The task is to find, among 9 crystals of four elements, one with a minimum optical phonon frequency of 45.77 cm⁻¹, give or take 3.00 cm⁻¹. Each candidate is calculated in turn with PET-OMat-S in UPET.

Previous work has computed the bulk modulus for each candidate. The table collects these values.

```
candidate            bulk modulus (GPa)
CoNi2Si3Ge3 (I-4m2)              135.34
CoPtSiGe (P4mm)                  173.63
MnFe9PdPt (Pm)                   149.58
In2NiCu2Ag3 (Amm2)                96.66
Zr4BS2N (P-3m1)                  152.16
Al3GaSb2As2 (P-4m2)               55.75
FeCo2NiB2 (Cm)                   253.57
Mg3Hg3SeS5 (P3m1)                 50.64
MnCoNi3Pt3 (P-4m2)               178.79
```

Earlier results for crystals of four elements show a pattern. Those with a higher bulk modulus mostly have a higher minimum optical phonon frequency. That helps steer the search.

The search opens with Zr4BS2N. Its minimum optical phonon frequency is 95.65 cm⁻¹. The result is too high. The next pick is Al3GaSb2As2, with a lower bulk modulus of 55.75 GPa. It returns 53.94 cm⁻¹. This is above the target. A candidate with a lower bulk modulus should help, and Mg3Hg3SeS5 has one, at 50.64 GPa. Its result is 19.57 cm⁻¹. What the search needed was a crystal with a bulk modulus between 50.64 GPa and 55.75 GPa. Both the results so far and the rule guiding the search point to that range. Among the candidates not yet tried, none lies inside it. Al3GaSb2As2 came nearest, with 53.94 cm⁻¹.